**Finding the pressure that gives Fe3CoNi2 (Pmmm) a target lattice parameter c**

We want the lattice parameter c of Fe3CoNi2 (Pmmm) to come to 7.51 Å, give or take 0.01 Å, and we look for the pressure that does this. Each run is a PBE calculation in the unnamed code. We can only run the calculation at the following settings: 0, 2.5, 5 and 7.5 GPa.

We begin with 0 GPa, which gives 7.61 Å.

The value so far is too high. Since pressure usually shortens the lattice parameters, the next run uses 5 GPa, which gives 7.54 Å.

From the last two runs, a straight line suggests 7.1 GPa. We take the nearest available setting, 7.5 GPa, and obtain 7.51 Å.

That is within the tolerance, and the search ends here.